Here we search for a formation energy of -1.4462 eV/atom, within 0.0500 eV/atom, among 12 crystals that contain zinc. Candidates are calculated one at a time with LDA in CP2K.

The following table shows the mean nearest-neighbour distance for all candidates, known from earlier calculations.

| candidate | mean nearest-neighbour distance (Å) |
|---|---|
| Zn3CdO4 (Amm2) | 1.9632 |
| ZnAlGaSiAs4 (I-4) | 2.3830 |
| ZnCdSeS (R3m) | 2.4212 |
| ZnPbSe2 (R-3m) | 2.7394 |
| Zn2GaAgS4 (I-42m) | 2.3032 |
| ZnAlInO4 (R3m) | 1.9301 |
| Zn2AlAgS3O (Cm) | 2.0744 |
| Zn5PbSe3S3 (Cm) | 2.3600 |
| Zn3CdTe4 (Pm) | 2.6279 |
| Zn4SnTe4Se (R3m) | 2.6573 |
| MnZnS2 (Cm) | 2.2815 |
| MgZn2CdSe2S2 (Cm) | 2.3790 |

Among crystals that contain zinc, earlier results show the formation energy mostly rising with the mean nearest-neighbour distance: a larger mean nearest-neighbour distance usually means a higher formation energy. This guides the search. Starting with ZnAlInO4, we get a formation energy of -2.3050 eV/atom. We need a higher result, which points to a larger mean nearest-neighbour distance. Zn2GaAgS4, with 2.3032 Å, gives -0.7741 eV/atom. The last two results, joined by a straight line, point to a mean nearest-neighbour distance of about 2.1394 Å. Among those left, Zn2AlAgS3O is closest at 2.0744 Å. It gives -1.0937 eV/atom. That is too high, so the next candidate should have a smaller mean nearest-neighbour distance: Zn3CdO4, with 1.9632 Å. It gives -1.4436 eV/atom. We are within the tolerance now, so the search stops here with this crystal after four runs.